At which biaxial strain in the (0001) plane does MgZnSe2 (R3m) reach a minimum direct gap of 2.708 eV, within 0.010 eV? We determine this by HSE06@PBE calculations with GPAW 26.7.0. All structures come from a preceding relaxation carried out with LDA. The runs can only be carried out at the following settings: -0.75, 0, +0.75 and +1.5 %.

Run 1 is made at 0 %. Result: 2.770 eV. That is too high. With one run we cannot tell which way to go, so a second run is made at +1.5 %. It gives 2.597 eV. A straight line through the two latest points gives about +0.54 %. We run the nearest available setting, +0.75 %, and get 2.712 eV. At +0.75 %, with 2.712 eV, the target of 2.708 eV is met after three runs.